Which of the crystals that contain arsenic has the wanted band gap

The task is to find which of 12 crystals that contain arsenic has a band gap of 0.56 eV, within 0.10 eV. The band gap is calculated for one candidate at a time with HSE06 in VASP. Before these calculations, the structures had been relaxed with PBE. The table below lists the mean atomic mass of each candidate, which is already known.

| candidate | structure | mean atomic mass (u) |
|---|---|---|
| Ba3Zn2As4 | C2/m | 94 |
| Ga5SbAsPN2 | Cm | 60 |
| Al3Ga2Sb3As2 | Cm | 74 |
| PbSbAsO6 | P312 | 56 |
| LaAsO4 | I4_1/amd | 46 |
| In4Sb3As | P-43m | 112 |
| BaAgAs | P6_3/mmc | 107 |
| In4SbAs3 | P-43m | 101 |
| Al4AsP3 | Pm | 34 |
| AlGaIn2As3P | R3m | 73 |
| RuAs2 | Pnnm | 84 |
| BaCaAs | I4/mmm | 84 |

Earlier results for crystals that contain arsenic show that those with a higher mean atomic mass mostly have a smaller band gap. This guides which candidate to try next.

The search begins with LaAsO4, whose band gap is 5.66 eV. The target lies below this result, so the search continues with BaAgAs, which has a higher mean atomic mass of 107 u. It yields 0.59 eV. This crystal therefore meets the target of 0.56 eV, and the search is complete after two runs.